For Rh (P6_3/mmc), the shortest interatomic distance should reach 2.645 Å, give or take 0.002 Å. The setting varied is the pressure, and each run uses PBEsol in the unnamed code. Runs are available only at the following settings: -2, -1, 0, 0.3, 0.7, 1.5, 3, 5, 7.5 and 10 GPa.

At 0 GPa, the starting point, the result is 2.674 Å. The value so far is too high. Since pressure usually brings the atoms closer together, the next setting to try is 0.7 GPa, and it gives 2.672 Å. A straight line through the last two runs reaches the target at about 10.15 GPa. The nearest available setting is 10 GPa, which gives 2.646 Å. That is within the tolerance of the target, so the search ends after three runs in total.